The pressure at which Co2PF (R-3m) reaches the wanted mean nearest-neighbour distance

We looked for the pressure that brings the mean nearest-neighbour distance of Co2PF (R-3m) to 2.205 Å, with a tolerance of 0.001 Å, using PBEsol in VASP. The runs were limited to 0, 2, 4 and 6 GPa, so no other settings were available to us.

The run at 6 GPa comes out at 2.199 Å. So far the value is too low. We know that pressure usually brings the atoms closer together, so the next step was 4 GPa, which gave 2.204 Å. That is within the tolerance, so the search stops here.